To determine the strain along [11-20] under uniaxial stress that gives Zr2CN (R-3m) a density of 7.137 g/cm³ (within 0.006 g/cm³), I performed calculations with PET-OMAD-S in UPET. The available data are limited to the settings -2.25, -1.5, -0.75 and 0 %.

At 0 %, the starting point, the result is 7.066 g/cm³.

The value so far is too low. Since stretching a crystal usually lowers its density, I move to -0.75 %, which gives 7.093 g/cm³.

On a linear estimate from the last two runs, the target lies at about -1.97 %. The next run was therefore at -2.25 %, which is as close as the settings allow, and it gives 7.148 g/cm³.

Since the target is bracketed by the runs at -2.25 % and -0.75 %, the next run was at -1.5 %, between the two. The result is 7.120 g/cm³.

The closest I can get is -2.25 %, which gives 7.148 g/cm³. The target of 7.137 g/cm³ lies between the results for -2.25 % and -1.5 %, neighbouring settings with no other available setting between them, and neither is within the tolerance. Joining the two results by a straight line, I find the target at about -1.96 %.